**A target shear modulus among crystals of three elements**

The search covers 13 crystals of three elements. The goal is a shear modulus within 6.0 GPa of 109.3 GPa, computed with PET-MAD-S 1.6 in UPET for one candidate after another.

Each candidate's mean nearest-neighbour distance is already available from earlier calculations, as shown here.

\begin{tabular}{lr}
\hline
candidate & mean nearest-neighbour distance (Å) \\
\hline
Lu2InN3 (P-3m1) & 2.34 \\
K3AuSi4 (Pmmn) & 2.76 \\
InAuSe2 (P3m1) & 2.57 \\
Ta2WN3 (P-6m2) & 2.19 \\
HfTaC2 (C2/m) & 2.25 \\
TaNbPd2 (Pccm) & 2.70 \\
Ge3SnTe4 (C2/m) & 2.97 \\
Si4SnC5 (I-4m2) & 1.93 \\
La4SbAs3 (Pm-3m) & 3.13 \\
In2BN3 (Cmc2\_1) & 1.78 \\
Th3YN4 (Pm-3m) & 2.54 \\
BaLi4P2 (I4\_1/amd) & 2.52 \\
Ga2AsCl (Pmn2\_1) & 2.42 \\
\hline
\end{tabular}

The choice follows a trend from earlier results for crystals of three elements: where the mean nearest-neighbour distance is larger, the shear modulus is mostly lower.

1. For Si4SnC5, the first candidate, the calculated shear modulus is 151.7 GPa.
2. To bring the value down, the next choice has a larger mean nearest-neighbour distance: Ta2WN3, with 2.19 Å, giving 175.6 GPa.
3. The result for Ta2WN3 moved away from the target, against the rule of thumb, so the mean nearest-neighbour distance is not all that counts. The search continues. Since the value exceeds the target, we pick InAuSe2, with a larger mean nearest-neighbour distance of 2.57 Å. Its result is 10.4 GPa.
4. The last two results, joined by a straight line, point to a mean nearest-neighbour distance of roughly 2.34 Å. Among those left, Lu2InN3 is closest at 2.34 Å, and its result is 111.0 GPa.

This is the crystal the search was looking for. It took four runs.